This memo tracks a search on LiZnN (half-Heusler). The pressure is varied until the isotopically pure lattice thermal conductivity at 300 K is 33 W/(m K) within 1 W/(m K). All runs use PET-MAD-S 1.6 in UPET 0.3.1. Runs are possible at 0, 5, 10 and 15 GPa only.

First run, at 0 GPa: 19 W/(m K). Too low on the first run, which used an end setting. The remaining settings all lie on one side. Next: 10 GPa. Result: 33 W/(m K). That meets the target of 33 W/(m K) within the tolerance. No further runs are needed.